**Searching among crystals that contain germanium for a wanted band gap**

The goal is to find which of 12 crystals that contain germanium has a band gap of 1.3 eV, within 0.1 eV. The band gap is calculated with LDA in Quantum ESPRESSO, one candidate at a time. For each candidate, the volume per atom is already known from earlier work. The table shows these values.

| candidate | volume per atom (Å³) |
|---|---|
| Si2GeO6 (C2) | 12.414 |
| Ge2SeS (R-3m) | 19.723 |
| Hf5GeN8 (Pm) | 14.831 |
| LiAg2Ge (Heusler) | 15.032 |
| ZrGe2SnO6 (P4/mmm) | 12.943 |
| SrMgGe (half-Heusler) | 27.095 |
| Ca2SiGeO6 (Fm-3m) | 9.478 |
| GeSnO4 (I4_1md) | 10.552 |
| Ti3Co3Si2Ge (P-6) | 12.427 |
| Ge2SiN4 (Pm) | 11.483 |
| Ge2O (CdI2 type) | 13.752 |
| SiGe (zinc blende) | 20.751 |

The choice of candidate follows earlier results. For crystals that contain germanium, the band gap mostly falls as the volume per atom rises.

For the first run, I chose SiGe. Its calculated band gap is 0.4 eV. The result falls short of the target. The next crystal needs a smaller volume per atom. Ge2SeS fits this with 19.723 Å³. Its result is 0.0 eV. The result for Ge2SeS moved away from the target, against the rule of thumb. So the volume per atom is not all that counts. The search continues. Since the value is too low, the search moves to a smaller volume per atom. The next candidate is LiAg2Ge, with 15.032 Å³. It gives 0.0 eV. The value lies below the target. A crystal with a smaller volume per atom is therefore next. This is GeSnO4, at 10.552 Å³. The result is 1.3 eV. The result lies within the tolerance. This crystal is the answer, found after four runs.